The task is to find the strain along [100] under uniaxial stress at which the volume per atom of HfVO4 (I4_1md) reaches 11.12 Å³, to within 0.01 Å³. Calculations with PBEsol in VASP are used to answer it. The settings that can be calculated are 0, +0.5, +1 and +1.5 %. Values in between cannot be run.

Starting at 0 %, the value obtained is 10.99 Å³. Because stretching a crystal usually gives it more volume, a value that is too low points towards +1 %. That setting is run next and yields 11.07 Å³. A straight line through the last two runs suggests +1.62 %. The nearest setting that can be used is +1.5 %, giving 11.11 Å³. That is close enough to the target, and the search stops at this point.